The question here is which of the 10 crystals with the zinc-blende structure comes to a minimum direct gap of 5.5 eV, to within 0.1 eV. Calculations are done one candidate at a time, with HSE06 in VASP. The calculations use structures previously relaxed with a different method, PBEsol. For reference, the mean atomic mass of every candidate is given below.

<table>
<tr><th>candidate</th><th>mean atomic mass (u)</th></tr>
<tr><td>InP</td><td>72.90</td></tr>
<tr><td>BSb</td><td>66.28</td></tr>
<tr><td>PbTe</td><td>167.40</td></tr>
<tr><td>AlAs</td><td>50.95</td></tr>
<tr><td>AlN</td><td>20.49</td></tr>
<tr><td>PbS</td><td>119.63</td></tr>
<tr><td>BP</td><td>20.89</td></tr>
<tr><td>HfC</td><td>95.25</td></tr>
<tr><td>MgSe</td><td>51.64</td></tr>
<tr><td>AlP</td><td>28.98</td></tr>
</table>

Earlier results for crystals with the zinc-blende structure show that those with a higher mean atomic mass mostly have a smaller minimum direct gap, and this guided the choice of candidates. Starting with PbS, the calculated minimum direct gap is 1.8 eV. As the result falls short of the target, the next candidate has a lower mean atomic mass. BP (20.89 u) yields 4.4 eV. The value is below the target, so AlN is chosen for its lower mean atomic mass of 20.49 u. Its result is 5.5 eV. That matches 5.5 eV closely enough, so the search stops after three runs.